The question was which of 14 crystals that contain sulfur has a static permittivity of 10.7, within 0.2. We calculated the static permittivity for one candidate at a time with r2SCAN in the unnamed code.

The minimum direct gap of each candidate was already known from earlier calculations and is listed below.

| candidate | structure | minimum direct gap (eV) |
|---|---|---|
| Be4SeS3 | P-43m | 3.116 |
| AlGaCu2S4 | I-42m | 1.307 |
| Zr2As3PS12 | Pm | 1.606 |
| ZnS | P6_3mc | 2.721 |
| BeS | zinc blende | 6.234 |
| MgCd2HgS4 | I-42m | 1.612 |
| Cu2B2SeS3 | C2 | 1.805 |
| CuCSN | P6_3mc | 2.665 |
| LiGaSnS4 | I-4 | 2.750 |
| Be2GaCuS4 | I-42m | 2.800 |
| RbInS2 | I4/mcm | 2.720 |
| Na2H6SeSO10 | P1 | 4.808 |
| NaCdAgSiS4 | I-4 | 2.260 |
| AlAgS2 | P6_3/mmc | 2.257 |

The choice followed earlier results for crystals that contain sulfur, in which a larger minimum direct gap was mostly accompanied by a lower static permittivity.

First calculated was Na2H6SeSO10, with a static permittivity of 4.9.

The value was below the target. We moved to a smaller minimum direct gap and took Zr2As3PS12 (1.606 eV), which gave 10.6.

That matched the target of 10.7, and no further crystals were checked.